# Band gap of LaAlO3 (cubic perovskite) as a function of biaxial strain in the (111) plane

We look for the biaxial strain in the (111) plane at which LaAlO3 (cubic perovskite) has a band gap of 3.39 eV. A deviation of up to 0.01 eV is accepted. Each run is a PBE calculation with GPAW 26.7.0. The list of possible settings is fixed: 0, +1.5, +3 and +4.5 %. Runs at other settings are not possible.

At 0 %, the first calculation gives 3.48 eV.

The opening run used one end of the settings. Its value is above what we want. Only the settings on one side can help now. With +3 %, the result is 3.29 eV.

A linear estimate from the last two points puts the target near +1.4 %. We run +1.5 %, the closest setting. It gives 3.39 eV.

This value is close enough to the target of 3.39 eV. The search took three runs.